Searching among crystals that contain germanium for a chosen minimum direct gap

The aim of this search is to find which of 12 crystals that contain germanium has a minimum direct gap of 2.3 eV, within 0.2 eV. The minimum direct gap is calculated with WC in GPAW for one candidate at a time.

The volume per atom of each candidate, known from earlier calculations, is listed in the table below.

| candidate | structure | volume per atom (Å³) |
|---|---|---|
| Si5GeC6 | P31m | 10.7 |
| Cd2Ge2AsP3 | C2 | 22.8 |
| Si2GeO6 | C2 | 13.1 |
| HfGeO3 | cubic perovskite | 13.5 |
| GeSnO4 | P-4m2 | 10.6 |
| SrGaGeH | P3m1 | 18.8 |
| MgGeP2 | I-42d | 22.0 |
| HfNiGe | half-Heusler | 16.3 |
| Be2GeSnAs4 | I-4 | 20.9 |
| GeTe | rock salt | 25.7 |
| SiGeO4 | P6_3 | 16.8 |
| GeSnO3 | cubic perovskite | 12.8 |

The choice was guided by a trend seen in earlier results for crystals that contain germanium, namely that a larger volume per atom mostly comes with a smaller minimum direct gap.

As a starting point, Be2GeSnAs4 is calculated, giving a minimum direct gap of 0.8 eV. Since the result lies below the target, the next candidate should have a smaller volume per atom. This is HfNiGe, with 16.3 Å³, and its calculation gives 1.2 eV. The value falls short of the target, and the search therefore moves to a smaller volume per atom. For GeSnO3, with a volume per atom of 12.8 Å³, the result is 2.4 eV. This meets the target: GeSnO3 has a value of 2.4 eV, close enough to 2.3 eV, found after three runs.